Calculations with PET-OMAD-S in UPET 0.3.1 are used to find the biaxial strain in the (100) plane at which Ga2AsP (P-4m2) has a mean nearest-neighbour distance of 2.3882 Å, within 0.0020 Å. The available settings are limited to -1, 0, +1 and +2 %.

A value of 2.3965 Å results from the initial run at +1 %. The value obtained so far is too high. Since stretching a crystal usually moves its atoms apart, 0 % was run next, and 2.3880 Å was obtained. The tolerance is met, and the search is concluded after two runs.